### Searching crystals of space group R-3m for a target minimum direct gap

Calculations with VASP at the mBJ level are applied to 8 crystals of space group R-3m, one at a time, to find a crystal whose minimum direct gap is 2.808 eV within 0.100 eV. The geometries entering these calculations stem from an earlier relaxation with r2SCAN.

The following table records the mean atomic mass, already known for every candidate.

| candidate | mean atomic mass (u) |
|---|---|
| BiOF | 81 |
| HgPb2B2O6 | 67 |
| ScTlSe2 | 102 |
| GaAuS2 | 83 |
| ZrHfO4 | 56 |
| LaTlSe2 | 125 |
| Sr3Nb2O8 | 44 |
| LiAg7O4 | 69 |

Among crystals of space group R-3m, earlier results indicate that a higher mean atomic mass mostly goes together with a smaller minimum direct gap, which served as a guide in selecting the next candidate.

BiOF is taken as the first candidate and yields 4.492 eV.

Too high a result leads next to ScTlSe2, whose mean atomic mass of 102 u is higher, and the calculation gives 1.526 eV.

On a linear estimate from the two latest results, the target corresponds to a mean atomic mass of roughly 93 u, so GaAuS2 (83 u), the closest of those left, is calculated next and yields 2.152 eV.

Taken together, the results obtained so far and the rule that guided the search place the desired crystal at a mean atomic mass between 81 u and 83 u, yet none of the untried candidates falls within that window. The closest value came from GaAuS2, at 2.152 eV.